Calculations with r2SCAN+rVV10, carried out in the unnamed plane-wave code, were used to determine the pressure at which the volume per atom of In8WSe6S (P3m1) equals 26.885 Å³ within 0.060 Å³. Results exist for the settings 0, 0.5, 1 and 1.5 GPa only. Intermediate settings were not computed.

At 0 GPa, the initial calculation yields 27.971 Å³.

As pressure lowers the volume per atom, and the value obtained so far was too high, the search continued with 1 GPa. The result was 27.186 Å³.

A straight line through the last two runs reaches the target at about 1.38 GPa. The nearest available setting is 1.5 GPa, which gives 26.861 Å³.

This is within the tolerance, and the search ends here.

The runs described above are listed in the table below in the order in which they were carried out.

```
pressure (GPa)  volume per atom (Å³)
0                             27.971
1                             27.186
1.5                           26.861
```